The aim is to find the pressure at which the minimum direct gap of CsLaCl4 (R-3m) reaches 4.37 eV, within 0.02 eV. Calculations with WC in SIESTA 5.4.2 are used to answer this. Calculations are available only at the settings 0, 1.5, 3, 4.5 and 6 GPa.

The initial run is made at 6 GPa and gives 4.44 eV.

First run: extreme setting, value too high. Only the settings on one side remain, so 4.5 GPa comes next. Result: 4.38 eV.

This meets the target of 4.37 eV within the tolerance, and the search concludes after two runs.